**Finding the pressure that gives GePb3C2 (P3m1) a target volume per atom**

At which pressure does the volume per atom of GePb3C2 (P3m1) come to 22.04 Å³, within 0.07 Å³? To answer this, r2SCAN calculations are run in the unnamed plane-wave code at several settings. No run can be made at settings other than 0, 1, 2 and 3 GPa.

The starting point is 0 GPa, and the result there is 23.01 Å³. The next setting follows from the fact that pressure lowers the volume per atom. Since the value so far is too high, the run is made at 2 GPa, and the result is 22.01 Å³.

The search is complete after two runs, because this value is within the tolerance. An interpolation between the runs puts the point of exactly 22.04 Å³ at about 1.94 GPa.